Crystals that contain lead: selection by transverse speed of sound

The aim is to find, among 9 crystals that contain lead, one with a transverse speed of sound of 1.861 km/s to within 0.050 km/s. Candidates are calculated one after another using PBEsol in SIESTA.

The following table lists the mean nearest-neighbour distance of each candidate, known from earlier calculations.

| candidate | structure | mean nearest-neighbour distance (Å) |
|---|---|---|
| PbSbAsO6 | P312 | 1.979 |
| La3Pb | Cu3Au type | 3.556 |
| BaPb2 | CdI2 type | 3.231 |
| Li2LaPb | Heusler | 3.059 |
| ZnNi2Pb | Heusler | 2.644 |
| Ba2TiPbO6 | Fm-3m | 2.176 |
| ZnPb3S4 | Pm-3m | 2.886 |
| Pb4Te3S | Pm-3m | 3.182 |
| Li2TlPb | Heusler | 3.008 |

Previous results show a trend within crystals that contain lead: a larger mean nearest-neighbour distance mostly goes with a lower transverse speed of sound. The search uses this to choose.

The search starts with ZnPb3S4, whose transverse speed of sound is found to be 2.169 km/s.

This is too high, so a crystal with a larger mean nearest-neighbour distance comes next: Li2LaPb, whose mean nearest-neighbour distance is 3.059 Å. It gives 2.090 km/s.

Too high a result leads to BaPb2, a candidate with a larger mean nearest-neighbour distance (3.231 Å). The calculation gives 1.429 km/s.

A straight line through the last two results places the target at a mean nearest-neighbour distance of about 3.119 Å. Of the remaining candidates, Pb4Te3S comes closest (3.182 Å), and it gives 1.857 km/s.

Pb4Te3S meets the target with 1.857 km/s, after four runs.